**The biaxial strain in the (100) plane that gives FeAsS (P2_1/c) a chosen in-plane stress**

For FeAsS (P2_1/c), the in-plane stress depends on biaxial strain in the (100) plane. The aim is a value of -8.08 GPa, within 0.80 GPa. The calculations are done with PET-MAD-S 1.6 in UPET 0.3.1. The settings at which a calculation may be performed are restricted to -2, -1, +1 and +2 %.

The first result is 6.94 GPa. It comes from the run at +2 %. So far the result was too high. It is known that more stretching needs more tensile stress. That pointed to -1 % as the next setting. The run gave -3.88 GPa. A linear estimate from the last two runs points to about -2.2 %. The run at -2 % is the nearest possible. Its value is -8.25 GPa. The target is -8.08 GPa, and this is within the tolerance. We stop here.

All runs are collected in the table below. The order is the order of calculation.

```
strain (%)  in-plane stress (GPa)
2                            6.94
-1                          -3.88
-2                          -8.25
```